Using PET-OMAD-S in UPET, we searched for the share of Se replaced by O giving a longitudinal speed of sound of 4.788 km/s for ZnSe (zinc blende), to within 0.050 km/s. The search was limited to the settings for which runs were possible, namely 0, 25, 50, 75 and 100 %.

At 75 %, the first result was 5.095 km/s. As the value was too high and the direction unclear, we made a second run at 50 %. The result was 4.767 km/s.

This met the target of 4.788 km/s within the tolerance after two runs in total. Interpolating between runs, exactly 4.788 km/s would have been reached at about 51.6 %.